Tuning the maximum zone-centre phonon frequency without LO shift of InAlN2 (P3m1) through the biaxial strain in the (0001) plane

This search concerns InAlN2 (P3m1). We want its maximum zone-centre phonon frequency without LO shift to come to 699.8 cm⁻¹, within 0.9 cm⁻¹, by choosing the biaxial strain in the (0001) plane. Each setting is calculated with PBEsol in VASP 6.6.1. Settings in between cannot be run. The allowed settings are -0.5, 0, +0.5 and +1 %.

We begin with 0 %. This gives 706.7 cm⁻¹. Too high so far. A single run cannot show the direction. We therefore try +1 %, which gives 697.2 cm⁻¹. The last two runs give a linear estimate of about +0.73 %. The nearest available setting is +0.5 %. There we get 701.9 cm⁻¹. The settings +0.5 % and +1 % are neighbours. The target of 699.8 cm⁻¹ lies between their results. Neither result is within the tolerance. The closer one is +0.5 %, with 701.9 cm⁻¹. A straight line between the two results reaches 699.8 cm⁻¹ at about +0.72 %.